Calculations with MACE-MPA-0 in MACE 0.3.16 were used to find the pressure at which the volume per atom of RbIn2MoF6 (Fm-3m) came to 20.151 Å³, to within 0.100 Å³. Runs were available for 0, 2, 4, 6 and 8 GPa, and only for these.

Starting at 0 GPa, the calculation returned 20.954 Å³. 4 GPa was run next and gave 19.584 Å³. It lay on the side indicated by physics, since pressure lowers the volume per atom and the value so far had been too high. A straight line through the last two runs reached the target at about 2.3 GPa. The nearest available setting was 2 GPa, which gave 20.156 Å³. With this the target of 20.151 Å³ was met within the tolerance, and the search stopped.